The study searches 11 crystals that contain molybdenum for one with a density of states near the Fermi level of 1.0 states/eV per atom, within 0.1 states/eV per atom. We compute the density of states near the Fermi level for one candidate after another, using PBEsol in CP2K.

Previous calculations supply the mean nearest-neighbour distance for each candidate, listed here.

\begin{tabular}{lrr}
\hline
candidate & structure & mean nearest-neighbour distance (Å) \\
\hline
WMo3 & Cmmm & 2.72 \\
NbRuMo2 & F-43m & 2.72 \\
PtMoSi & half-Heusler & 2.55 \\
Ta2WMoP4 & Pmm2 & 2.47 \\
WMo & R-3m & 2.71 \\
TiMoC2 & P-6m2 & 2.06 \\
HfRu2MoN2 & P4mm & 2.06 \\
Pt5Mo & Cm & 2.73 \\
WMo2N3 & P-6m2 & 2.15 \\
WMoSiB & P3m1 & 2.33 \\
ZrMoN2 & R-3m & 2.21 \\
\hline
\end{tabular}

Earlier work on crystals that contain molybdenum shows the density of states near the Fermi level mostly rising together with the mean nearest-neighbour distance, so candidates with a larger mean nearest-neighbour distance are expected to have a higher density of states near the Fermi level.

The first candidate is TiMoC2, and its density of states near the Fermi level comes out as 0.4 states/eV per atom. The result falls short of the target. We therefore pick WMo3, whose mean nearest-neighbour distance is larger at 2.72 Å, and obtain 0.6 states/eV per atom. Since the value lies below the target, we choose a larger mean nearest-neighbour distance and calculate Pt5Mo (2.73 Å), which gives 1.0 states/eV per atom. With this result the search finds its crystal and stops after three runs.